The question here concerns Y6ScInN8 (P2/m): for what biaxial strain in the (001) plane is its volume per atom equal to 14.050 Å³, within 0.020 Å³? I address it with optB88-vdW, as implemented in SIESTA 5.4.2. The available data are limited to the settings -0.5, 0, +0.5 and +1 %.

A first calculation at 0 % yields 14.158 Å³. The value so far is too high. Since stretching a crystal usually gives it more volume, I move to -0.5 %, which gives 14.053 Å³. With this result inside the tolerance, no further runs are needed. The search took two runs.